Hunting for a particular longitudinal speed of sound among crystals of space group Pm-3m

The task is to find, among 12 crystals of space group Pm-3m, one with a longitudinal speed of sound of 6.08 km/s, give or take 0.10 km/s. Candidates are calculated one by one with PBE in the unnamed code.

The table that follows sets out the mean nearest-neighbour distance for each candidate, taken from earlier calculations.

```
candidate    mean nearest-neighbour distance (Å)
Mg3ZnSe4                                    2.74
MgZn3Se4                                    2.70
Al8Fe4Co3Ni                                 2.47
Zn3CdO4                                     2.23
Sn4AsP3                                     2.83
ZnSn3Te4                                    3.13
Ta4Si3C                                     2.50
Na3SI                                       2.88
LuSc3S4                                     2.63
CdSn3Te4                                    3.17
Ge4Se3S                                     2.81
Hf4CN3                                      2.29
```

Among crystals of space group Pm-3m, a larger mean nearest-neighbour distance has usually gone together with a lower longitudinal speed of sound. That pattern steers the search.

First up is Ge4Se3S: its longitudinal speed of sound comes out at 4.77 km/s.

The result falls short, pointing to a crystal with a smaller mean nearest-neighbour distance. We take Ta4Si3C, at 2.50 Å, and obtain 5.26 km/s.

Too low, so we turn to a smaller mean nearest-neighbour distance, choosing Hf4CN3 (2.29 Å), which gives 6.03 km/s.

That settles it: this is the crystal that meets the target of 6.08 km/s.